Calculations with GFN1-xTB in tblite 0.8.0 were used to find at which strain along [001] under uniaxial stress the volume per atom of AlGa5As6 (Cm) came to 23.83 Å³, within 0.01 Å³. The settings open to the runs were limited to -0.8, 0, +0.8 and +1.6 %.

The first run, at 0 %, gave 23.66 Å³. At this point the result was too low. It is known that stretching a crystal usually gives it more volume, so the search moved to +0.8 %. This gave 23.74 Å³.

A linear estimate from the last two runs put the target at about +1.70 %, so the next run was at +1.6 %, the closest setting available. It gave 23.83 Å³. This met the target within the tolerance. In all, three runs were made.